The aim is to find, among 12 sheets that contain selenium, one with an electron affinity of 4.44 eV ± 0.06 eV. Candidates are calculated one by one with LAK in VASP. Before these calculations, all structures had been relaxed with PBE+D3(BJ). Earlier calculations provide the band gap for all candidates. They are listed here.

| candidate | form | band gap (eV) |
|---|---|---|
| Bi2TeSe2 | turned 180°, Se over Bi | 1.29 |
| Bi2Te2Se | 3 layers | 0.70 |
| GeSn2Se6 | 3 layers | 0.89 |
| SnSe2 | single layer | 1.32 |
| WMoSe4 | 2 layers | 1.36 |
| Mo2SeS3 | 2 layers | 1.42 |
| GaSe | parallel, Se over Se | 2.45 |
| ZrSeS | 4 layers | 0.94 |
| Mo2Se3S | 2 layers | 1.37 |
| HfSeS | single layer | 1.27 |
| HfSe2 | 2 layers | 0.96 |
| WSe2 | 3 layers | 1.29 |

For sheets that contain selenium, a larger band gap mostly goes with a smaller electron affinity. The choice of candidate follows this. The first candidate is SnSe2. Its electron affinity comes out at 5.01 eV. To bring the value down, a crystal with a larger band gap is chosen. This is Mo2SeS3 (1.42 eV), which gives 4.45 eV. This is the crystal sought. The search ends after two runs.